### Share of Ga replaced by Al required for a target lattice parameter a in Ga8SbP7 (Cm)

Task: find the share of Ga replaced by Al at which the lattice parameter a of Ga8SbP7 (Cm) reaches 26.928 Å, within 0.030 Å. Calculations with GFN1-xTB in tblite 0.8.0 answer this. Runs are possible only at 0, 12.5, 62.5, 75 and 100 %.

At 62.5 %, the result is 26.997 Å.

Above target, direction unknown. Next run at 0 %: 27.416 Å.

A straight line through the last two runs reaches the target near 73 %. The nearest available setting, 75 %, gives 26.926 Å.

The target is met within the tolerance, which ends the search.